For FeSi (P2_13), the biaxial strain in the (110) plane is varied until the minimum direct gap equals 0.33 eV within 0.01 eV. Each run is an mBJ calculation in VASP. Structural relaxation was done separately, with HSE06, prior to these calculations. Calculations can be carried out for -4.5, -3, -1.5 and 0 % only, and at no other setting.

Starting at -4.5 %, the calculation gives 0.26 eV.
Result of the first run, made at an extreme setting: too low. This leaves settings on one side only. -3 % is run next and gives 0.33 eV.
The result meets the target of 0.33 eV within tolerance. The search ends after two runs.